Goal: the pressure at which the volume per atom of In2SeS (P-6m2) reaches 27.739 Å³, within 0.060 Å³. Calculations use PET-MAD-S 1.6+D3(BJ) in UPET. The available settings are 0, 0.5, 1 and 1.5 GPa. No others can be run.

At 1 GPa, the first calculation gives 26.927 Å³. Current value: too low. Since pressure lowers the volume per atom, the search moves toward 0 GPa. The run at 0 GPa gives 27.761 Å³. The target was 27.739 Å³. This result is within the tolerance. No further runs are needed.